### Finding a wanted ionisation energy among films with (110) faces that contain tellurium

Which of 8 films with (110) faces that contain tellurium has an ionisation energy of 5.444 eV, within 0.050 eV? Each candidate is calculated in turn. The calculations use HSE06@PBE in GPAW. The structures used here come from an earlier relaxation with r2SCAN. Earlier calculations supply the band gap. The table gives it for every candidate.

| candidate | crystal structure | film | band gap (eV) |
|---|---|---|---|
| Cd3TeSe2(110) | Cmc2_1 | 4.3 Å | 2.9 |
| Cs2Te3(110) | Cmc2_1 | 20.6 Å | 1.3 |
| ZnTe(110) | zinc blende | 12.8 Å | 2.5 |
| MgPb2Te2Se(110) | I4mm | 12.6 Å | 1.0 |
| Pb2TeSe(110) | P4mm | 6.3 Å | 1.5 |
| Cd2TeSe(110) | Pmn2_1 | 8.0 Å | 1.7 |
| AgInTe2(110) | I-42d | 6.8 Å | 1.6 |
| SrCaTe2(110) | P4/mmm | 19.4 Å | 2.6 |

Earlier results for films with (110) faces that contain tellurium show a trend. Those with a larger band gap mostly have a higher ionisation energy. This guides the choice. The rule applies only to films with (110) faces that contain tellurium. A first calculation for Cd2TeSe(110) gives 5.911 eV. That is too high. The next candidate has a smaller band gap. It is Cs2Te3(110), with a band gap of 1.3 eV. It gives 4.433 eV. Drawn straight through the last two results, the line meets the target near 1.6 eV in band gap. AgInTe2(110) comes nearest of the rest, at 1.6 eV. The value is 5.729 eV. Linear estimate: the target lies at a band gap of about 1.5 eV. Among those left, Pb2TeSe(110) is closest, with 1.5 eV. It gives 4.699 eV. After four runs, the search stops. The wanted crystal should have a band gap from 1.5 eV to 1.6 eV. That follows from the results and the rule used so far. No candidate left to try lies in this interval. The closest result is that of AgInTe2(110), with 5.729 eV.